**On the strain along [110] under uniaxial stress at which ZnS (zinc blende) attains a set band gap**

The search concerns ZnS (zinc blende): which strain along [110] under uniaxial stress gives a band gap of 2.125 eV, within 0.007 eV? It is carried out with WC in SIESTA. Only the settings 0, +1, +2 and +3 % can be used for runs.

First, 0 % is tried, giving 2.267 eV. An extreme setting was used first and produced a result above the target. Only one side of the range is left to search. +1 % gave 2.218 eV. A straight line through the two latest results meets the target at about +2.9 %. The setting +3 % is taken as nearest and gives 2.120 eV. The target is reached within the tolerance, and the search is stopped.